Target: an elastic constant C12 of 124 GPa, within 4 GPa. The candidates are 14 crystals of space group I-4m2. Their elastic constant C12 is calculated one by one with PET-OMat-S in UPET 0.3.1. Earlier calculations give the mean nearest-neighbour distance of each candidate. The table lists them.

```
candidate,mean nearest-neighbour distance (Å)
GaIn2Sb3,2.79
GaIn2As3,2.60
GaIn2Bi3,2.90
Mn2HgTe3,2.77
Al3AsP2,2.41
Si5Ge2C3,2.06
Al2Ga2InP5,2.41
In5As2P3,2.61
Ga2InAsP2,2.45
Al2InP2N,2.22
Sc5In2N7,2.13
Al2InSbP2,2.50
NbCoNiSi2,2.35
Ti2V2CN,2.00
```

Earlier results for crystals of space group I-4m2 show a trend. Those with a larger mean nearest-neighbour distance mostly have a lower elastic constant C12. This guides the choice. The rule applies only to crystals of space group I-4m2. GaIn2Bi3 is calculated first. Its elastic constant C12 is 16 GPa. That is too low. The next candidate has a smaller mean nearest-neighbour distance. It is Al2InP2N, with a mean nearest-neighbour distance of 2.22 Å. It gives 53 GPa. Too low. The next pick is Ti2V2CN, whose mean nearest-neighbour distance is smaller, at 2.00 Å. The result is 124 GPa. That is the crystal looked for. No further candidates are needed.